The question is this. At which pressure does the lattice parameter a of La2ScAlO6 (P4/mmm) reach 3.8869 Å, within 0.0010 Å? Calculations with LDA in VASP will answer it. Runs are possible at 0, 1.5, 3 and 4.5 GPa, and at no other setting.

The first run, at 0 GPa, gives 3.8970 Å. So far the result is too high. It is known that pressure usually shortens the lattice parameters. The search therefore moves to 3 GPa. The value there is 3.8779 Å. The last two runs define a straight line. It meets the target at roughly 1.6 GPa. The closest setting available is 1.5 GPa, with a result of 3.8873 Å. This is within the tolerance. No further run is needed.

The table below lists all runs described above, in the order in which they were made.

```
pressure (GPa)   a (Å)
0               3.8970
3               3.8779
1.5             3.8873
```